## Selection from crystals that contain chlorine by density

Among 9 crystals that contain chlorine, one with a density of 4.6 g/cm³, within 0.1 g/cm³, was sought. Each candidate was calculated in turn with SevenNet-0+D3(BJ) in SevenNet 0.13.0. The mean atomic mass of each candidate was already known and is listed below.

<table>
<tr><th>candidate</th><th>structure</th><th>mean atomic mass (u)</th></tr>
<tr><td>TiSnN2Cl2</td><td>Pmm2</td><td>44.2</td></tr>
<tr><td>Sr2Cl2O</td><td>Cmmm</td><td>52.4</td></tr>
<tr><td>HfTiCl8</td><td>P-1</td><td>51.0</td></tr>
<tr><td>CsKCl2</td><td>R-3m</td><td>60.7</td></tr>
<tr><td>Na3Cl2F</td><td>I4/mmm</td><td>26.5</td></tr>
<tr><td>MgCd2Cl6</td><td>P-31m</td><td>51.3</td></tr>
<tr><td>LuTlAsCl</td><td>R3m</td><td>122.4</td></tr>
<tr><td>K2BrCl</td><td>P4/mmm</td><td>48.4</td></tr>
<tr><td>Cs2GePbCl6</td><td>Fm-3m</td><td>75.8</td></tr>
</table>

Earlier results for crystals that contain chlorine showed that those with a higher mean atomic mass mostly had a higher density. This guided the choice of candidates.

The calculation for CsKCl2, taken first, gave 2.8 g/cm³. Too low, so the search moved to a higher mean atomic mass, choosing Cs2GePbCl6 at 75.8 u. It gave 3.8 g/cm³. The value was below the target. A higher mean atomic mass was needed, and LuTlAsCl, at 122.4 u, gave 7.4 g/cm³. Across three runs, the best result was 3.8 g/cm³, obtained for Cs2GePbCl6. The results and the rule guiding the search indicated that the wanted crystal should have a mean atomic mass between 75.8 u and 122.4 u. Since no untried candidate lay in that range, the search was ended there.